The density of TiH2 (fluorite) as a function of share of Ti replaced by Nb, with a search for a target value

I look for the share of Ti replaced by Nb at which the density of TiH2 (fluorite) comes to 5.33 g/cm³, within 0.10 g/cm³, using MS2 in VASP 6.6.1. Runs were possible only at 0, 25, 50, 75 and 100 %, so the answer is limited to these settings.

Starting at 75 %, I get 6.10 g/cm³.

The value is too high. With only one run the direction is unknown, so I try 50 % next, which gives 5.39 g/cm³.

With this, the search is done. The result is within the tolerance, and it took two runs.